### Screening crystals of space group Pm that contain nitrogen for a target mean nearest-neighbour distance

The task here is to pick out, from 10 crystals of space group Pm that contain nitrogen, one with a mean nearest-neighbour distance of 1.8210 Å to within 0.0200 Å. The mean nearest-neighbour distance is calculated one crystal after another, using PBE in Quantum ESPRESSO 7.5.

For reference, the mean atomic mass of each candidate, known beforehand:

| candidate | mean atomic mass (u) |
|---|---|
| ScAlGa2N4 | 33 |
| TaNb2CN2 | 68 |
| Hf3Si3N8 | 52 |
| Ti2V2CN | 37 |
| Al2GaBN4 | 24 |
| Ga4SbAs2N | 71 |
| Al4SbAs2N | 49 |
| Zr3Si3N8 | 34 |
| Al2Ga6P7N | 44 |
| In4SbAs2N | 93 |

For crystals of space group Pm that contain nitrogen, previous results show the mean nearest-neighbour distance is mostly larger where the mean atomic mass is higher. We use this to pick the next candidate.

I started with Al2GaBN4, which gives a mean nearest-neighbour distance of 1.7466 Å.

The result is below the target, so the next candidate should have a higher mean atomic mass. Zr3Si3N8 has 34 u and comes out at 1.8346 Å.

This result fits, so this crystal is the answer and the search ends.